**Searching crystals of space group R3m that contain carbon for a chosen bulk modulus**

The search ran over 13 crystals of space group R3m that contain carbon, looking for a bulk modulus of 96.0 GPa within 6.0 GPa. Candidates were calculated one after another with PET-OMat-S in UPET. From earlier calculations we already had the volume per atom of each candidate, listed below.

```
candidate,volume per atom (Å³)
TiNbSiC,13.7
TiNbAsC,14.1
VGaC2,12.3
Si3Ge2Sn2C3,17.1
HfTiC,14.8
HfCrCN,10.6
HfCrSiC,13.3
In2TeC,25.6
Ta2AlC,14.5
GeSn2C,22.8
K4ZnSeC,32.4
HfMoSiC,14.3
HfWSiC,14.3
```

The choice was guided by earlier results for crystals of space group R3m that contain carbon, where those with a larger volume per atom mostly had a lower bulk modulus.

First up was K4ZnSeC. Its bulk modulus was 15.6 GPa. To bring the value up, the next pick had a smaller volume per atom. It was In2TeC, whose volume per atom was 25.6 Å³, and the result was 44.0 GPa. Going by a straight line through the two latest results, we wanted a volume per atom near 13.1 Å³. That pointed to HfCrSiC, with 13.3 Å³, which gave 161.1 GPa. That was too high, so the next crystal had a larger volume per atom. It was Si3Ge2Sn2C3, with 17.1 Å³, and it gave 99.3 GPa. This was the crystal we wanted, so we stopped there.